### Setting the mean nearest-neighbour distance of CoNiGe2 (Pmc2_1) by adjusting the biaxial strain in the (100) plane

The task is to find the biaxial strain in the (100) plane at which CoNiGe2 (Pmc2_1) has a mean nearest-neighbour distance of 2.3499 Å, to within 0.0007 Å. The mean nearest-neighbour distance is calculated with PBE in the unnamed plane-wave code. We are restricted to runs at -2, -1, 0, +1 and +2 %.

Starting at -2 %, we obtain 2.3355 Å. The value so far is too low. Since stretching a crystal usually moves its atoms apart, the next setting to try is 0 %, which gives 2.3436 Å. A linear estimate based on the last two runs gives about +1.6 %. Running at the nearest setting, +2 %, yields 2.3503 Å. Since this value lies within the tolerance, no further run is needed.